To find the pressure at which BeSe (NiAs type) has a density of 5.291 g/cm³, within 0.020 g/cm³, a series of HISS calculations was run in the unnamed code. Only the settings 0, 2, 4, 6 and 8 GPa were available for the runs.

At 8 GPa, the first calculation gives a value of 5.382 g/cm³. At this point the result is too high. It is known that pressure raises the density. This points the search toward 4 GPa, where the value is 5.207 g/cm³. A straight line through the last two runs reaches the target at about 5.9 GPa. The nearest available setting is 6 GPa, which gives 5.297 g/cm³. That value is close enough to the target of 5.291 g/cm³, and no further runs are needed.